## Searching crystals of space group R-3m for a target minimum direct gap

The question is which of 12 crystals of space group R-3m has a minimum direct gap of 0.48 eV, within 0.10 eV. We calculate the minimum direct gap one candidate at a time with HSE03 in VASP. Before these calculations, the structures were relaxed with a different method, PBE.

Here is the known mean atomic mass for every candidate.

| candidate | mean atomic mass (u) |
|---|---|
| Na2BrCl | 40.3 |
| ScGaN2 | 35.7 |
| InCuO2 | 52.6 |
| Pb5TeS4 | 129.2 |
| LaAuO2 | 92.0 |
| SiGe3 | 61.5 |
| ZrRuN2 | 55.1 |
| GaAlN2 | 31.2 |
| GeSnTe2 | 111.6 |
| TlBiSe2 | 142.8 |
| ScInN2 | 46.9 |
| Pb2SeS | 131.4 |

For crystals of space group R-3m, earlier results point to a trend: as the mean atomic mass goes up, the minimum direct gap mostly goes down. So a higher mean atomic mass suggests a smaller minimum direct gap, and we pick accordingly. First up is Pb5TeS4, with a minimum direct gap of 0.85 eV. Too high. Next is TlBiSe2, whose mean atomic mass is higher at 142.8 u, and it gives 0.53 eV. This is the crystal we were looking for, so the search stops after two runs.